Target formation energy: -1.80 eV/atom, within 0.07 eV/atom. Candidates: 10 crystals of three elements. Calculated one by one, PBE, VASP 6.6.1. Mean atomic mass is already known for every candidate. Listed below.

```json
[
  {"candidate": "CsNi2Se2", "structure": "I4/mmm", "mean atomic mass (u)": 81.6},
  {"candidate": "K4AgCl5", "structure": "Immm", "mean atomic mass (u)": 44.2},
  {"candidate": "Ti2CO", "structure": "R-3m", "mean atomic mass (u)": 30.9},
  {"candidate": "Ta2WN3", "structure": "P-6", "mean atomic mass (u)": 98.0},
  {"candidate": "MnAlFe2", "structure": "Heusler", "mean atomic mass (u)": 48.4},
  {"candidate": "ScBO3", "structure": "R-3c", "mean atomic mass (u)": 20.8},
  {"candidate": "Er2Fe17C", "structure": "C2/m", "mean atomic mass (u)": 64.8},
  {"candidate": "Mn2FePt9", "structure": "P4/mmm", "mean atomic mass (u)": 160.1},
  {"candidate": "GaIr2Bi", "structure": "P-6m2", "mean atomic mass (u)": 165.8},
  {"candidate": "Fe6Sn5B2", "structure": "Amm2", "mean atomic mass (u)": 73.1}
]
```

Among crystals of three elements, earlier results link a higher mean atomic mass to a higher formation energy in most cases. The choice follows this.

Run 1 is CsNi2Se2. Its formation energy comes out at -0.52 eV/atom.

Too high. Next comes ScBO3, whose mean atomic mass is lower at 20.8 u. Its result is -3.03 eV/atom.

From the last two results, a straight line points to a mean atomic mass of about 50.6 u. Ran MnAlFe2 (48.4 u): -0.20 eV/atom.

Linear estimate for mean atomic mass: 32.8 u. Ti2CO is closest among those left, with 30.9 u. Value -1.81 eV/atom.

That matches the target of -1.80 eV/atom. This is the crystal we looked for.